## Finding the pressure at which HgTe (zinc blende) attains a chosen mean nearest-neighbour distance

This section concerns the pressure needed for the mean nearest-neighbour distance of HgTe (zinc blende) to reach 2.7852 Å, within a tolerance of 0.0070 Å. I ran r2SCAN calculations in VASP at successive settings. Calculations can be carried out only at the following settings: 0, 1, 2 and 4 GPa.

I began at 4 GPa and obtained 2.7722 Å. The value obtained so far was too low. Since pressure usually brings the atoms closer together, I chose 1 GPa as the next setting, which gave 2.8261 Å.

The runs at 1 GPa and 4 GPa fall on either side of the target. I therefore tried 2 GPa, in between, and found 2.8064 Å. For the adjacent settings 2 GPa and 4 GPa, the results enclose 2.7852 Å but remain outside the tolerance. I found the closest agreement for 4 GPa, with 2.7722 Å. Linear interpolation between 2 GPa and 4 GPa suggests that the target corresponds to about 3.2 GPa.